# Searching crystals of space group I2_12_12_1 for a set band gap

Among 10 crystals of space group I2_12_12_1, the aim was a band gap of 1.0 eV to within 0.1 eV. Each candidate was calculated in turn with PBE in CP2K 2026.2. Values of volume per atom for all candidates were already available from earlier calculations:

| candidate | volume per atom (Å³) |
|---|---|
| LaTiNO2 | 12.5 |
| ZnGeAsP | 22.2 |
| GaAuAsCl | 28.0 |
| ZrHfSiN4 | 12.5 |
| AlGaAsP | 22.3 |
| GaCuPCl | 21.9 |
| Al4AsP3 | 21.5 |
| LaTiSe2N | 20.4 |
| HfSiGeN4 | 11.5 |
| MgGeAsP | 24.3 |

Earlier results for crystals of space group I2_12_12_1 showed that those with a larger volume per atom mostly had a smaller band gap, and this guided the choice.

The band gap of AlGaAsP, the first candidate, was 1.3 eV. The value exceeded the target, so we moved to a larger volume per atom and took MgGeAsP (24.3 Å³), which gave 1.0 eV. MgGeAsP met the target with 1.0 eV, after two runs.